# A target band gap among crystals that contain selenium

Target: a band gap of 0.93 eV, within 0.08 eV. Candidates: 9 crystals that contain selenium. Each is calculated in turn with PBEsol+D3(BJ), using GPAW. The crystal structures were relaxed beforehand with HSE06+D3.

For all candidates, the mean atomic mass is already available:

| candidate | structure | mean atomic mass (u) |
|---|---|---|
| InSe | R-3m | 97 |
| Se2C | Pbcn | 57 |
| In2TeSe | P-3m1 | 109 |
| SiSe2 | CdI2 type | 62 |
| HgSe | Pnma | 140 |
| H3SeC4 | P2_1/c | 16 |
| GaSe | P-6m2 | 74 |
| AlIn3Se4 | Cm | 86 |
| AlIn3Se4 | P1 | 86 |

In earlier results for crystals that contain selenium, mean atomic masses and band gaps mostly move in opposite directions. A higher mean atomic mass thus suggests a smaller band gap.

The first candidate is In2TeSe. Its band gap comes out as 0.19 eV. Too low, so next a crystal with a lower mean atomic mass: GaSe, at 74 u. It gives 0.93 eV. This crystal meets the target 0.93 eV, and the search ends.